Here is our question. Which of 13 crystals of two elements has a band gap of 3.8 eV, within 0.2 eV? We calculate the band gap for one candidate at a time, using PBEsol+SOC in GPAW. Before these calculations, the structures were relaxed. The method used for that step was PBEsol.

We already know the mean atomic mass of each candidate. They are shown in the table below.

\begin{tabular}{lr}
\hline
candidate & mean atomic mass (u) \\
\hline
SnS (Pnma) & 75.38 \\
GeTe (R3m) & 100.11 \\
ZrO2 (I4\_1/amd) & 41.07 \\
Cu3Au (Cu3Au type) & 96.90 \\
ZrNi (Cmcm) & 74.96 \\
InN (NiAs type) & 64.41 \\
BaF2 (fluorite) & 58.44 \\
ZnPt3 (Cu3Au type) & 162.66 \\
Na2Se (antifluorite) & 41.65 \\
ZnS (P6\_3/mmc) & 48.72 \\
HfRu (CsCl type) & 139.78 \\
TaB2 (P6/mmm) & 67.52 \\
AlSb (zinc blende) & 74.37 \\
\hline
\end{tabular}

We can use earlier results for crystals of two elements. In these, a higher mean atomic mass usually comes with a smaller band gap. So the mean atomic mass helps us choose.

The first candidate is Na2Se. Its band gap comes out as 1.9 eV. This falls short of the target. Next we look for a lower mean atomic mass. We take ZrO2, whose mean atomic mass is 41.07 u. It yields 3.9 eV. This crystal fits. The search is over.